Matching a wanted bulk modulus within a set of crystals of two elements

Among 11 crystals of two elements, we look for one with a bulk modulus of 217.07 GPa, to within 7.00 GPa. Calculations use PET-OMat-S in UPET, one candidate per run. Earlier calculations give the following values of volume per atom for the candidates:

| candidate | structure | volume per atom (Å³) |
|---|---|---|
| TaN | wurtzite | 13.2 |
| MgS | wurtzite | 23.1 |
| NiRh5 | P-6m2 | 13.7 |
| Ti3Zn | Pmm2 | 16.5 |
| GeC | R-3m | 12.6 |
| Cu8Pt | I4/mmm | 12.3 |
| CuIr | P4/mmm | 13.4 |
| TaN | P-62m | 11.6 |
| MnCu5 | Cmmm | 12.2 |
| AlW2 | Fmmm | 15.8 |
| InSb | zinc blende | 36.5 |

Earlier results for crystals of two elements point to a trend. A larger volume per atom mostly comes with a lower bulk modulus, so we pick candidates accordingly.

Candidate one: TaN (wurtzite). Result: 237.02 GPa.

The last value is too high. A larger volume per atom points to AlW2, at 15.8 Å³, which gives 212.32 GPa.

That matches the target within the tolerance. This crystal is the one we were looking for.